Which of 14 crystals of space group R3m that contain oxygen has a mean nearest-neighbour distance of 1.9086 Å, within 0.0200 Å? The mean nearest-neighbour distance is calculated with PBEsol in Quantum ESPRESSO 7.5, one candidate at a time.

The table below gives the known mean atomic mass of each candidate.

```
candidate    mean atomic mass (u)
KCNO                           20
BaMgTi2O6                      35
ZrSnPb2O6                      72
ZnCdO2                         52
AlAuO2                         64
NaSiNO                         20
CaHfO2F2                       48
Zn6CdO7                        44
LiMgMn3ZnO8                    28
Zn6CuO7                        41
BaCO3                          39
MgZn3SiSnO8                    35
GaInO3                         47
Sn4SeSO6                       57
```

The choice follows a trend seen in earlier results for crystals of space group R3m that contain oxygen. Those with a higher mean atomic mass mostly have a larger mean nearest-neighbour distance.

We start with KCNO. The calculated mean nearest-neighbour distance is 1.5958 Å. The value falls short of the target. A higher mean atomic mass is called for. GaInO3 has 47 u and gives 1.9893 Å. A linear estimate from the last two results points to a mean atomic mass near 41 u. The closest remaining candidate is Zn6CuO7 (41 u). Its result is 1.9599 Å. The last two results suggest, on a straight line, a mean atomic mass of about 31 u. So LiMgMn3ZnO8 comes next, with 28 u. It gives 1.9149 Å. The crystal matches the target within the tolerance. The search ends.